For SnO2 (rutile), the question is which biaxial strain in the (001) plane yields a maximum zone-centre phonon frequency without LO shift of 738.13 cm⁻¹, within 3.00 cm⁻¹. The answer is sought through LDA calculations performed with VASP. The admissible settings are limited to 0, +1, +2 and +3 %.

The first run, at 0 %, gives 755.09 cm⁻¹. An extreme setting was used for the first run, and the resulting value exceeded the target. The remaining settings all lie on one side of it. Of these, +1 % came next and gave 737.88 cm⁻¹. With 737.88 cm⁻¹ at +1 %, the requirement is satisfied. In all, two runs were made.